Tuning the uniaxial stress of Si2GeN4 (Pm) by strain along [010] under uniaxial stress

For Si2GeN4 (Pm), the strain along [010] under uniaxial stress is varied until the uniaxial stress is -4.277 GPa within 0.800 GPa. All runs use PET-OMAD-S in UPET 0.3.1. Runs are possible only at the following settings: -2, -1, +1 and +2 %.

Starting at +1 % gives 3.983 GPa. The current value is too high. It is known that more stretching needs more tensile stress. The next setting is therefore -1 %, giving -4.291 GPa. That meets the target: -1 %, with -4.291 GPa.